### Which pressure brings CaTiO3 (cubic perovskite) to the wanted lattice parameter a

You wanted to know at which pressure CaTiO3 (cubic perovskite) has a lattice parameter a of 3.8459 Å, to within 0.0020 Å. I ran PBE in CP2K 2026.2 at several settings to find out. Runs are possible at 0, 1.5, 3 and 6 GPa and at no setting in between.

Starting at 0 GPa, the calculation gave 3.8868 Å.

With the current value too high, and given that pressure usually shortens the lattice parameters, the sensible next step was 1.5 GPa. It produced 3.8761 Å.

Drawing a straight line through the last two results puts the target near 5.7 GPa, so I went to the closest setting, 6 GPa, and got 3.8461 Å.

This lands close enough to the target of 3.8459 Å, and the search ended after three runs.

For reference, here are all of these runs in a table, in the order they were done.

```
pressure (GPa)   a (Å)
0               3.8868
1.5             3.8761
6               3.8461
```